**Share of Al replaced by Ga and the volume per atom of MgAl2O4 (R3m): locating a target value**

The task is to find the share of Al replaced by Ga at which MgAl2O4 (R3m) has a volume per atom of 9.86 Å³. A deviation of 0.04 Å³ is allowed. Each run is a calculation with PBEsol, done in the unnamed code. Calculations are available only at 0, 25, 50, 75 and 100 %.

The first run is at 25 %. It gives 9.68 Å³. The value falls short of the target. A second point is needed to see the trend. At 0 % we get 9.45 Å³. By a linear estimate, the target is reached at about 45 %. We take 50 %, the nearest setting. The run gives 9.86 Å³. This value is close enough to the target of 9.86 Å³. The search stops here.

For reference, the runs are listed below in the order in which they were made.

```
share replaced (%)  volume per atom (Å³)
25                                  9.68
0                                   9.45
50                                  9.86
```